Determination of the thickness of a film with (10-10) faces that yields a prescribed work function in Nb2C (CdI2 type)

For Nb2C (CdI2 type), the thickness of a film with (10-10) faces giving a work function of 3.260 eV within 0.007 eV is searched for, using PBEsol as implemented in CP2K. The calculations were carried out on structures that had already been relaxed with PBE. The settings considered here are restricted to 5.4, 8.1, 10.8 and 13.6 Å.

The first run, at 10.8 Å, yields 3.230 eV.

This value is too low, and a single run does not show in which direction to proceed, so a second run is made at 13.6 Å. It gives 3.229 eV.

The last step went in the wrong direction, so 8.1 Å, on the other side, is tried next. It gives 3.260 eV.

The result is therefore sufficiently close to the target of 3.260 eV, and no further runs were needed.

For reference, the runs discussed above are collected in the table below in the sequence in which they were carried out.

```
thickness (Å)  work function (eV)
10.8                        3.230
13.6                        3.229
8.1                         3.260
```